For SiGe3O8 (C2/m), the question was at which strain along [100] under uniaxial stress its minimum direct gap would equal 4.46 eV, to within 0.01 eV. Runs with GLLB-SC in GPAW were made to answer it. The crystal structures had been relaxed with PBEsol before these calculations were made. The calculations were restricted to the settings -2.4, -1.6, -0.8 and 0 %, and no other values were accessible.

Starting at 0 %, the first result was 4.38 eV. At the outermost setting the value was too low. This left the settings on one side only, and of these -1.6 % was taken next. It gave 4.46 eV. The search was therefore finished, having reached 4.46 eV within the tolerance.